To find the isotropic strain at which Au (fcc) has an energy above the undeformed crystal of 35 meV/atom (within 4 meV/atom), I did a series of r2SCAN runs with the unnamed plane-wave code. The calculations can only be run at -3, -2.5, -2, -1.5, -1 and -0.5 %.

To begin with I did a run at -1.5 % and got 18 meV/atom. So far the value had come out too low. As the energy rises as the crystal is deformed further, the sensible next step was -2.5 %, and that run gave 54 meV/atom. Since the target falls between what -2.5 % and -1.5 % gave, I did a run at -2 %, which lies between the two, and got 33 meV/atom. That falls within the tolerance, so no further runs were needed.